# A crystal with a set Debye temperature, sought among crystals that contain gallium

We look among 13 crystals that contain gallium for one with a Debye temperature of 344.21 K, within 7.00 K. The candidates are calculated one after the other with GFN1-xTB, using tblite.

For each candidate we already know the mean atomic mass, as listed below.

```
candidate     structure  mean atomic mass (u)
GaAlP2             P3m1                    40
GaInAsP3           P3m1                    59
Sc2Ga5InN8        P-42m                    42
Ga3InAs2P2           Pm                    67
Ga4InAs4P           I-4                    72
Al4GaInAs2P4         C2                    47
GaAlP2              R3m                    40
GaIn2AsP2          P3m1                    73
Al2Ga2SbAsP2         Pm                    57
AlGa4SbAs4          R3m                    73
AlGa3In2P6         P3m1                    54
Ga4InAs2P3           Cm                    64
Al4Ga3As7           R3m                    60
```

Among crystals that contain gallium, a higher mean atomic mass has mostly gone together with a lower Debye temperature in earlier results, and this is used to choose among the candidates.

The first candidate is Ga4InAs2P3, whose Debye temperature comes out as 319.31 K. The result is below the target. We therefore move to a lower mean atomic mass and take GaInAsP3 (59 u), which gives 223.89 K. This goes against the rule of thumb: GaInAsP3 lies further from the target than before. Mean atomic mass is therefore not all that matters, and we carry on. Since the value falls short of the target, the next candidate should have a lower mean atomic mass. This is GaAlP2 (P3m1), at 40 u, which yields 419.99 K. From the last two results, a straight line suggests a mean atomic mass of about 47 u. The remaining candidate closest to this is Al4GaInAs2P4 (47 u), giving 341.72 K. Since this agrees with 344.21 K, the crystal sought has been found, after four runs.